We want the biaxial strain in the (0001) plane at which the band gap of Sc2Ge2Te5 (P-3m1) comes to 0.62 eV, give or take 0.01 eV. Calculations with rev-vdW-DF2 in Quantum ESPRESSO should tell us. The settings available for runs are -0.75, 0, +0.75 and +1.5 %, and only those.

The first run, at +1.5 %, gives 0.71 eV.
Too high at the very first setting, which was already at the edge of the range. So the search can only continue on one side, and 0 % is the next stop. It returns 0.62 eV.
The search ends here, since this is within the tolerance. Total: two runs.